This search went through 9 chlorine-doped crystals that contain sulfur to find one with a change in volume per atom of 0.810 %, within 0.050 %, with the change in volume per atom obtained for each candidate in turn from rVV10 calculations in the unnamed plane-wave code.

Earlier calculations had given the distance to the site's neighbours for every candidate. The values were as follows.

```
candidate  crystal structure                      defect  mean distance to neighbours (Å)
MoSeS                  P-6m2  Cl-doped, cell of 24 atoms                           2.5261
TiMoSe2S2               P3m1  Cl-doped, cell of 24 atoms                           2.5422
WMo3Te4S4               P3m1  Cl-doped, cell of 48 atoms                           2.5861
Pt2Sn3S10               C2/m  Cl-doped, cell of 45 atoms                           2.8009
NbS2                P6_3/mmc  Cl-doped, cell of 24 atoms                           2.6198
Mo4Te5S3                  Cm  Cl-doped, cell of 24 atoms                           2.5657
Mo2SBr2                 Cmcm  Cl-doped, cell of 30 atoms                           2.5655
W2Se3S                  P3m1  Cl-doped, cell of 24 atoms                           2.5750
NbSn2S6                P-3m1  Cl-doped, cell of 36 atoms                           2.7682
```

The choice of the next candidate followed earlier results for chlorine-doped crystals that contain sulfur, in which a larger distance to the site's neighbours was mostly accompanied by a larger change in volume per atom.

1. The search began with Cl-doped NbS2. Its change in volume per atom was calculated as 0.630 %.
2. Because the last result was too low, Cl-doped NbSn2S6, with a larger distance to the site's neighbours of 2.7682 Å, was calculated next and gave 0.789 %.

This was the crystal we had been looking for, and the search ended there.